# Dependence of the electron affinity of GaAlN2 (P-4m2) on the thickness of a film with (100) faces and search for a target value

Runs at different values of the thickness of a film with (100) faces were performed with PBEsol in Quantum ESPRESSO 7.5 in order to bring the electron affinity of GaAlN2 (P-4m2) to 4.027 eV, within 0.020 eV. The set of settings for which runs are possible is limited to 4.7, 7.9, 11 and 14.1 Å.

The search is started at 7.9 Å, which yields 3.781 eV. As the value is too low and one run gives no indication of the direction to take, the calculation is repeated at 11 Å, yielding 3.698 eV. Since the previous step was in the wrong direction, a run on the other side is made at 4.7 Å, yielding 4.024 eV. Since the deviation from 4.027 eV is within the tolerance, this setting was accepted and the search was terminated after three runs.